Calculations with PBEsol (GPAW) were used to establish which biaxial strain in the (10-10) plane brings the maximum zone-centre phonon frequency without LO shift of ZnHgS2 (P3m1) to 321 cm⁻¹, with a tolerance of 1 cm⁻¹. At -1, -0.5, 0, +0.5 and +1 %, and at no other setting, runs could be performed.

The search begins at +0.5 %, where the result is 324 cm⁻¹. To see which way to move from a value that is too high, the setting is changed to +1 %, where the result is 321 cm⁻¹. With this value inside the tolerance, the search is complete.